Among 12 point defects in crystals that contain titanium, we search for one with a defect formation energy of 14.6 eV within 0.2 eV. Candidates are computed one by one using PBEsol in the unnamed plane-wave code.

The table below lists the maximum shift of a host atom of each candidate, known from earlier calculations.

\begin{tabular}{lrrr}
\hline
candidate & crystal structure & defect & max. shift of a host atom (Å) \\
\hline
TiTaSi4 & Amm2 & Ta-on-Ti antisite, cell of 30 atoms & 0.041 \\
TiNbGe4 & F222 & Nb vacancy, cell of 35 atoms & 0.171 \\
Ti2AlCuO6 & R3 & Cu vacancy, cell of 39 atoms & 0.082 \\
TiSiGe & P2/c & Si vacancy, cell of 23 atoms & 0.191 \\
TiWSi3C5 & P3m1 & C vacancy (next to 1 Si and 3 Ti), cell of 39 atoms & 0.178 \\
Ti2CoNi2Si4 & P3m1 & Ni-on-Co antisite, cell of 36 atoms & 0.035 \\
TiNbSi4 & F222 & Ti-on-Nb antisite, cell of 36 atoms & 0.044 \\
Zr2HfTiSi4 & Pm & Ti vacancy, cell of 31 atoms & 0.078 \\
Ti4Ni3PtSi4 & Pm & Si vacancy (site 1 of 4), cell of 23 atoms & 0.183 \\
HfTi2N3 & P-3m1 & Ti vacancy, cell of 23 atoms & 0.095 \\
BaTiO3 & P4mm & Ti vacancy, cell of 39 atoms & 0.227 \\
HfTi7Si8 & Pm & Ti vacancy (site 1 of 7), cell of 31 atoms & 0.131 \\
\hline
\end{tabular}

Earlier results for point defects in crystals that contain titanium indicate that those with a larger maximum shift of a host atom mostly have a higher defect formation energy, which is used to guide the search.

The first candidate, the Si vacancy in TiSiGe, gives a defect formation energy of 2.4 eV.

Since the value is too low, the Ti vacancy in BaTiO3 is tried next, having a larger maximum shift of a host atom of 0.227 Å. It yields 14.7 eV.

This crystal is the one sought, and the search ends after two runs.